We look among 9 crystals that contain indium for one with a Young's modulus of 35.06 GPa, within 2.00 GPa. The Young's modulus is calculated for one candidate at a time, with rev-vdW-DF2 in VASP 6.6.1.

Earlier calculations provide the following values of mean nearest-neighbour distance.

| candidate | mean nearest-neighbour distance (Å) |
|---|---|
| InS (R-3m) | 2.54 |
| InPO3 (R3m) | 1.69 |
| GaInS2 (Cm) | 2.42 |
| Al3InSe4 (Cm) | 2.48 |
| InN (wurtzite) | 2.17 |
| InSe (R3m) | 2.67 |
| InBAsN (Amm2) | 1.74 |
| GaIn3S4 (Cm) | 2.47 |
| AlInTe2 (P-6m2) | 2.73 |

Among crystals that contain indium, those with a larger mean nearest-neighbour distance mostly have a lower Young's modulus, according to earlier results. The search uses this trend.

The first candidate is InN. Its Young's modulus comes out at 135.98 GPa.

Too high, so a crystal with a larger mean nearest-neighbour distance is tried: AlInTe2, at 2.73 Å, which gives 33.99 GPa.

This crystal matches the target of 35.06 GPa. No further candidates are needed.